Setting the lattice parameter c of Si5SnN8 (Pm) by variation of share of Si replaced by Ge

The question is at which share of Si replaced by Ge the lattice parameter c of Si5SnN8 (Pm) reaches 8.13 Å, within 0.02 Å. Calculations with PET-OMAD-S+D3(BJ) in UPET 0.3.1 are used to answer it. Calculations could be carried out only at the following settings: 0, 40, 60, 80 and 100 %.

The first run, at 0 %, gave 7.80 Å. Because the first run was made at the extreme setting and its result was too low, the search can proceed in one direction only. The run at 60 % followed and gave 8.00 Å. A linear estimate from the last two results places the target near 99 %. The run at 100 %, the closest setting available, gave 8.14 Å. The target is thus met within the tolerance, and the search concludes.